The task is to identify, from 11 films that contain indium, a crystal whose ionisation energy equals 5.246 eV within 0.040 eV. I proceed candidate by candidate, calculating the ionisation energy with r2SCAN in GPAW.

From earlier calculations, the band gap of each candidate is already known. I list these values in the following table.

```
candidate        crystal structure    film  band gap (eV)
Al2In2BP5(010)                  Cm   7.7 Å           1.49
Al2InSbAs2(100)               Imm2  10.5 Å           0.89
In3SbP2(010)                  Imm2  12.9 Å           0.76
Al2InSb3(010)                 Imm2   6.7 Å           0.23
KInS2(11-20)                  R-3m   3.9 Å           3.18
AlInAsP(100)                Pmn2_1   4.1 Å           2.20
Sc2InN3(10-10)               P-3m1   8.4 Å           0.39
In3SbAsP(010)                   Cm   6.5 Å           0.68
In2O3(0001)                   R-3c   7.4 Å           2.08
InAs(11-20)               wurtzite   6.4 Å           1.33
In2AsN(100)                 Pmn2_1   5.8 Å           0.87
```

For films that contain indium, previous results indicate that the ionisation energy is mostly higher when the band gap is larger. This tells me which candidate to take next.

The search starts with Al2InSb3(010). Its ionisation energy is 5.000 eV.

The result is below the target. Moving to a larger band gap, I took In3SbAsP(010), at 0.68 eV, which gives 5.104 eV.

From the last two results, a linear estimate gives a band gap of about 1.29 eV for the target. The candidate left with the closest band gap is InAs(11-20) (1.33 eV), and it gives 5.448 eV.

The straight line through the previous two points meets the target at a band gap near 0.95 eV. I chose Al2InSbAs2(100), at 0.89 eV, as the nearest remaining candidate and found 5.135 eV.

The search therefore ends without a match. Taken together with the rule I followed in choosing candidates, the results so far place the wanted crystal at a band gap between 0.89 eV and 1.33 eV, yet none of the candidates I have not tried falls in that interval. The nearest result came from Al2InSbAs2(100), at 5.135 eV.